## Target band gap among crystals of three elements

Sought is a crystal among 10 crystals of three elements whose band gap is 1.258 eV (within 0.100 eV). Candidates are calculated one after the other with GLLB-SC, using GPAW 26.7.0. Prior to these calculations, the structures were relaxed with r2SCAN.

The candidates are listed with their known mean atomic mass.

```
candidate         structure  mean atomic mass (u)
Cd2SeS               Pmc2_1                 83.96
Cd2TeS                P-4m2                 96.12
ZnSiCl6                 R-3                 38.27
SiGe3C4               P-43m                 36.75
CaTiO3     cubic perovskite                 27.19
Pb2SeS                 R-3m                131.36
SnPbO3                 Amm2                 74.78
Hf3Si3N8                P-6                 52.27
CoAsS                 P2_13                 55.30
Si3Ge4Sn               Pmm2                 61.69
```

Among crystals of three elements, a higher mean atomic mass has mostly been found together with a smaller band gap in earlier results. The choice of the next candidate was guided by this. CaTiO3 is calculated first, and its band gap comes out as 4.021 eV. With the result above the target, Cd2SeS is calculated next, as its mean atomic mass of 83.96 u is higher. This yields 1.843 eV. Following a straight line through the last two results, a mean atomic mass of about 99.21 u should fit. Cd2TeS, with 96.12 u, is the nearest remaining and gives 1.252 eV. The search is complete at this point. The crystal sought is this one, found after three runs.